Our question concerns Zn2Cd4Se5S (P3m1): what biaxial strain in the (0001) plane brings its density to 5.500 g/cm³, give or take 0.007 g/cm³? To find out, we run Stillinger-Weber calculations in LAMMPS. The set of possible settings is fixed: runs can be made at -1.5, -1, -0.5 and 0 %, but not at any other value.

We begin with a run at 0 %, which gives 5.478 g/cm³. Our current result is too low, and we know that stretching a crystal usually lowers its density. This tells us which side of the range to search, and the next run, with -1 %, gives 5.552 g/cm³. Fitting a straight line through the last two runs, we expect the target at about -0.30 %, so the next run is at -0.5 %, the nearest possible setting. It gives 5.515 g/cm³. The search ends without a match. The neighbouring settings -0.5 % and 0 % give results on either side of the target of 5.500 g/cm³, but neither falls within the tolerance. The closer of the two is -0.5 %, with 5.515 g/cm³, and a straight line between the two results would reach the target at about -0.30 %.